This search covers 10 crystals that contain nickel. The goal is a maximum zone-centre phonon frequency without LO shift of 191.9 cm⁻¹ within 8.0 cm⁻¹, and candidates are calculated one after another using SevenNet-0 in SevenNet 0.13.0.

The table below lists the volume per atom of each candidate, taken from earlier calculations.

| candidate | volume per atom (Å³) |
|---|---|
| FeNiTe2 (P-3m1) | 18.2 |
| FeCoNi2Si8 (Cm) | 13.1 |
| NiPdPtRu (Pmmm) | 14.0 |
| Ni3Si2Ge (Pm) | 12.3 |
| MnNi2Sb (P6_3/mmc) | 14.7 |
| CoNi3Si2Ge2 (P4mm) | 12.4 |
| NiAgF4 (Cmmm) | 13.6 |
| NiCuPt2 (P-6m2) | 13.9 |
| MnFeNi5Pt (Immm) | 11.9 |
| Na2VNiO4 (C2/m) | 10.6 |

Among crystals that contain nickel, a larger volume per atom has mostly gone with a lower maximum zone-centre phonon frequency without LO shift in earlier results, and this guides which candidate to try next.

The first candidate is CoNi3Si2Ge2, and its maximum zone-centre phonon frequency without LO shift comes out at 395.1 cm⁻¹. To bring the value down toward the target, we try a larger volume per atom. MnNi2Sb, at 14.7 Å³, gives 189.4 cm⁻¹. This crystal falls within the tolerance of the target, so the search ends with it.